Selecting from crystals that contain aluminium by band gap

Which of 10 crystals that contain aluminium has a band gap of 1.019 eV, within 0.090 eV? We calculate the band gap one candidate at a time with r2SCAN in GPAW. We used structures previously relaxed at the PBE level.

The candidates and their known mean atomic mass are as follows.

```
candidate         mean atomic mass (u)
TiAl2Ru3 (P-3m1)                    68
ScAlGa2O6 (R-3)                     31
AlGa3P4 (R3m)                       45
Al7InAs3P5 (Cm)                     43
AlCu5 (P2/m)                        57
AlIn4Sb5 (I-4)                     110
AlInBi2 (P-4m2)                    140
YAlIn2N4 (P3m1)                     50
YAl2Si2 (P-3m1)                     40
Al6As5P (P31m)                      47
```

Since earlier results for crystals that contain aluminium mostly pair a higher mean atomic mass with a smaller band gap, we choose candidates accordingly.

1. Starting with Al6As5P, we obtain a band gap of 2.143 eV.
2. The result is above the target. Next is TiAl2Ru3, with a higher mean atomic mass of 68 u, giving 0.000 eV.
3. Drawing a straight line through the latest two results gives a mean atomic mass of about 58 u. We calculate AlCu5 (57 u) and obtain 0.000 eV.
4. The result is below the target. Next is YAlIn2N4, with a lower mean atomic mass of 50 u, giving 1.047 eV.

The search ends here, since this crystal is the one that matches 1.019 eV.